The aim of this search is to find the biaxial strain in the (001) plane at which the minimum direct gap of ZnPtO2 (P4/nmm) reaches 0.97 eV, within 0.01 eV. Each setting is checked by a calculation with rev-vdW-DF2 in VASP. Runs are possible only at the following settings: -2.25, -1.5, -0.75 and 0 %.

The first run, at 0 %, gives 0.81 eV.
With the starting setting at the edge of what is available and its result below the target, the search can only proceed in one direction. It moves to −0.75 %, where the calculation returns 0.86 eV.
A straight line through the last two runs reaches the target at about −2.40 %. The nearest available setting is −2.25 %, which gives 0.97 eV.
The value is close enough to the target, and the workflow ends the search at this point.